### Searching crystals of space group Cm for a given formation energy

Among 12 crystals of space group Cm, I looked for one with a formation energy of −1.206 eV/atom, give or take 0.090 eV/atom. Each candidate was calculated separately with LDA in VASP 6.6.1. The table below lists the mean nearest-neighbour distance of each candidate, as known from earlier calculations.

| candidate | mean nearest-neighbour distance (Å) |
|---|---|
| Ga2Cd3SiO8 | 1.92 |
| ZnHg2SeS2 | 2.40 |
| Cs2Pb2Br3Cl3 | 2.98 |
| NaLaZr2O6 | 2.11 |
| Sc3AlGaIn3N8 | 2.17 |
| TiWN | 2.05 |
| Sc2GeSnO7 | 1.87 |
| YGaInN3 | 2.03 |
| Al2GaInO6 | 1.87 |
| Cs2Hg2Sb2SeS5 | 2.66 |
| Ga2Cd3SnO8 | 2.01 |
| Ga2Cd3GeO8 | 1.96 |

Looking at earlier results for crystals of space group Cm, those with a larger mean nearest-neighbour distance tend to have a higher formation energy. I used that to pick candidates.

1. First up: Sc3AlGaIn3N8, with a formation energy of −1.053 eV/atom.
2. Since the result is above the target, I picked a crystal with a smaller mean nearest-neighbour distance, TiWN with 2.05 Å, and got −1.170 eV/atom.

It's within the tolerance, so this is the one. Total: two runs.